## Finding the biaxial strain in the (001) plane that gives GeN2 (Pa-3) the wanted minimum direct gap

Our question is this: which biaxial strain in the (001) plane brings the minimum direct gap of GeN2 (Pa-3) to 4.22 eV, to within 0.02 eV? To find out, we run calculations with RS-DDH in VASP 6.6.1. Keep in mind that the structures were first relaxed with r2SCAN, and only then were the values calculated with another method. Only the settings 0, +0.5, +1 and +1.5 % can be used for the runs, so we have to pick from this list.

For a start, we try 0 %, which gives 4.33 eV. Here is what we know so far: the first run used the end of the range, and its value is too high. The remaining settings all lie on one side of it. Trying +0.5 % next, we get 4.21 eV. Good, that lies within the tolerance of the target value. The search ends here.